The aim is the strain along [0001] under uniaxial stress at which Na2MgSn (P6_3/mmc) has a mean nearest-neighbour distance of 3.1141 Å (tolerance 0.0030 Å). Runs were done with WC in SIESTA 5.4.2. The setting can only take the values -1, 0, +1 and +2 %.

Starting at 0 % gives 3.1065 Å. Current result: too low. Stretching a crystal usually moves its atoms apart, so the correction points one way, and +2 % is the next run. It gives 3.1310 Å. Fitting a line through the last two results puts the target near +0.6 %. I ran the nearest setting, +1 %: 3.1231 Å. Result: no match. The neighbouring settings 0 % and +1 % straddle 3.1141 Å, and neither is within the tolerance. 0 % is nearest, at 3.1065 Å, and a linear estimate between them places the target at about +0.5 %.